Target: a lattice parameter c of 13.63 Å for ScTe (P6_3/mmc), within 0.02 Å. The setting varied is share of Te replaced by Se, and each run uses PBEsol in VASP. The choice of setting is confined to 0, 25, 62.5, 87.5 and 100 %.

The first run, at 100 %, gives 12.83 Å. The search began at one end of the range, where the value came out too low. Moving to the only side left, 87.5 % gives 12.96 Å. The straight line through the two most recent runs meets the target at about 23 %. At 25 %, the nearest setting, the result is 13.60 Å. Not yet far enough, so the search continues to 0 %, which gives 13.64 Å. That meets the target of 13.63 Å within the tolerance, and the search stops after four runs. An exact value of 13.63 Å would lie at roughly 6.2 %, interpolated between runs.